**Search over biaxial strain in the (001) plane for a target minimum direct gap of Si2Ge3SnN8 (Imm2)**

For Si2Ge3SnN8 (Imm2), the question is which biaxial strain in the (001) plane gives a minimum direct gap of 1.925 eV within 0.030 eV. Each run is a PBE calculation in VASP 6.6.1. Before these calculations, all structures had been relaxed with PBEsol. The entries for this crystal cover -2, -1, 0, +1 and +2 % and no other settings.

Starting at −2 %, the run gives 2.521 eV.

Because the first run, at the end of the range, gave too high a value, all remaining candidates lie on one side. The next is −1 %, with a result of 2.367 eV.

A straight line through the last two runs reaches the target at about +1.9 %. The nearest available setting, +2 %, gives 1.914 eV.

This satisfies the tolerance. No more settings are tried.